Runs with r2SCAN in VASP are used to find the biaxial strain in the (010) plane at which NbRuO4 (Cmmm) reaches a density of 6.47 g/cm³. A deviation of up to 0.01 g/cm³ is accepted. The runs are limited to -1, -0.5, 0, +0.5 and +1 %.

The search begins with a run at 0 %, which gives 6.37 g/cm³.

The current value is too low. The next setting follows from physics, because stretching a crystal usually lowers its density. We choose -1 %. It yields 6.47 g/cm³.

This is within the tolerance of the target, 6.47 g/cm³. The search ends here, after two runs.